This section seeks, among 13 crystals that contain carbon, a crystal whose density equals 4.26 g/cm³ to within 0.30 g/cm³, with each candidate calculated in turn using PBE as implemented in VASP 6.6.1.

The search can draw on the mean atomic mass, known for every candidate and set out in the table below.

```
candidate        mean atomic mass (u)
TaNbC2 (C2)                      74.5
Zr6CN5 (C2/m)                    52.4
Li2CN2 (I4/mmm)                  10.8
B4C3 (R-3m)                      11.3
Ge2Pb5C (Pm)                    149.2
ZrHf4C4O (R3m)                   86.9
Co2C (Pnnm)                      43.3
Ti2HgC2 (P4mm)                   64.1
Nb3W3C2N4 (Cm)                   75.9
Ti5CN4 (I4/m)                    30.7
ZrWMoC2 (R3m)                    79.0
Nb2CO (R-3m)                     53.5
NiCO3 (R-3c)                     23.7
```

The choice of candidates is guided by earlier results for crystals that contain carbon, in which the density is mostly higher where the mean atomic mass is higher.

The first crystal calculated is Nb2CO, which gives 7.67 g/cm³. Since this is too high, a crystal with a lower mean atomic mass is taken next: B4C3, with a mean atomic mass of 11.3 u, which gives 2.96 g/cm³. Drawing a straight line through the two most recent results places the target near a mean atomic mass of 22.9 u, so NiCO3, the closest of those left at 23.7 u, is calculated next and yields 4.27 g/cm³. This crystal is therefore the one that was sought, and the search ends here.